For 13 crystals of space group C2/m, the minimum direct gap is not yet known. The crystal that reaches 1.518 eV, within 0.200 eV, is located by calculating the candidates successively with r2SCAN in VASP 6.6.1. Listed below is the formation energy of each candidate, as found in earlier calculations.

```json
[
  {"candidate": "Ge8Te3Se2S3", "formation energy (eV/atom)": -0.0668},
  {"candidate": "Ge3SnO8", "formation energy (eV/atom)": -1.8408},
  {"candidate": "Y2Si2O7", "formation energy (eV/atom)": -3.5555},
  {"candidate": "LuScGa6N8", "formation energy (eV/atom)": -0.6140},
  {"candidate": "Sr2SiCN4", "formation energy (eV/atom)": -0.8204},
  {"candidate": "Sn2Pb3S5", "formation energy (eV/atom)": -0.5604},
  {"candidate": "PbSbS2Br", "formation energy (eV/atom)": -0.6244},
  {"candidate": "LiPSe2", "formation energy (eV/atom)": -0.5760},
  {"candidate": "La2AlBiO6", "formation energy (eV/atom)": -2.9595},
  {"candidate": "TaSeN", "formation energy (eV/atom)": -0.8648},
  {"candidate": "Al2O3", "formation energy (eV/atom)": -3.3519},
  {"candidate": "Sr2HfSnO6", "formation energy (eV/atom)": -3.1433},
  {"candidate": "AlInCu2O4", "formation energy (eV/atom)": -1.7812}
]
```

For crystals of space group C2/m, previous results indicate that the minimum direct gap is mostly smaller where the formation energy is higher. The choice of the next candidate is based on this trend.

The search begins with Ge8Te3Se2S3. Its minimum direct gap is calculated to be 0.278 eV. A lower formation energy is called for, as the last value was too low. For Sr2SiCN4, with a formation energy of -0.8204 eV/atom, the calculation gives 1.972 eV. According to a linear estimate, a formation energy of approximately -0.6184 eV/atom should meet the target. The nearest of the remaining crystals is LuScGa6N8, whose formation energy is -0.6140 eV/atom, and the calculation gives 0.398 eV. This is too low, so a crystal with a lower formation energy is taken next: PbSbS2Br, whose formation energy is -0.6244 eV/atom. It gives 1.588 eV. Since this result is within the tolerance, the crystal in question is the one looked for.